# Finding a match for a given Debye temperature in crystals that contain calcium

Which of these 15 crystals that contain calcium has a Debye temperature of 343.64 K, within 20.00 K? We calculate the Debye temperature one candidate at a time, using PET-OMat-S+D3(BJ) in UPET 0.3.1. Known mean atomic mass for all candidates:

```
candidate             structure  mean atomic mass (u)
CaLiH3         cubic perovskite                 10.01
CaH2                   fluorite                 14.03
CaMg2S3                   P-3m1                 30.81
Ca2Ti2MnO8                 C2/m                 27.60
SrCaH4                   P4/mmm                 21.96
CaLiSb                   P4/nmm                 56.26
Ca6GeO8                   Fm-3m                 29.41
SrCa2MgSi2               Pmc2_1                 41.38
Ca3BiCl3                  Pm-3m                 62.22
Sr2CaGa3Si3H3                R3                 42.65
CaTe2                      Pa-3                 98.43
Sr2CaGa3Sn3H3                R3                 65.30
Cs2Ca2BrCl5              I4/mmm                 60.31
CaMg2Se3                  P-3m1                 54.27
Ca6SeS5                   P-62m                 39.98
```

Guide for the choice: among crystals that contain calcium, a higher mean atomic mass has mostly come with a lower Debye temperature in earlier results. Run 1 is Cs2Ca2BrCl5. The Debye temperature comes out at 219.21 K. The value falls short. A crystal with a lower mean atomic mass should help. SrCa2MgSi2, at 41.38 u, gives 351.15 K. This is the crystal that was looked for. The search ends after two runs.